Finding the share of Ca replaced by Sr that gives Ca4Al6O13 (I-43m) the right density

Calculations with PBEsol in Quantum ESPRESSO 7.5 are used to track down the share of Ca replaced by Sr at which the density of Ca4Al6O13 (I-43m) comes to 3.23 g/cm³, allowing a margin of 0.03 g/cm³. Runs are available at 0, 25, 50, 75 and 100 % and at no other settings.

Starting at 0 %, the calculation returns 2.59 g/cm³. Since the opening run was already at an extreme setting and fell short, the search could only move in one direction from there. It turned next to 25 %, which yields 2.76 g/cm³.

Fitting a straight line to the last two points puts the target near 94 %. At 100 %, the nearest setting available, the result is 3.22 g/cm³. With that, the target of 3.23 g/cm³ is met within the tolerance, and three runs turned out to be enough.

The following table brings all of the runs together, keeping the order in which they were done.

| share replaced (%) | density (g/cm³) |
|---|---|
| 0 | 2.59 |
| 25 | 2.76 |
| 100 | 3.22 |